Here's a search for the strain along [11-20] under uniaxial stress at which Ti3Ga (P6_3/mmc) has a uniaxial stress of -2.048 GPa (tolerance 0.200 GPa). All runs are r2SCAN+rVV10, done in the unnamed code. Runs are limited to -1.5, -0.75, +0.75 and +1.5 %, and no other settings are available.

Starting at +1.5 %, the result is 1.946 GPa. As the value is too high and more stretching needs more tensile stress, the search shifts to -0.75 %. That run gave -1.011 GPa. The linear estimate from the last two runs is about -1.54 %. I used the nearest available setting, -1.5 %, and got -2.145 GPa. Good enough, as it's inside the tolerance, and the search ends there.

Here is the complete set of runs in the order they were made:

```
strain (%)  uniaxial stress (GPa)
1.5                         1.946
-0.75                      -1.011
-1.5                       -2.145
```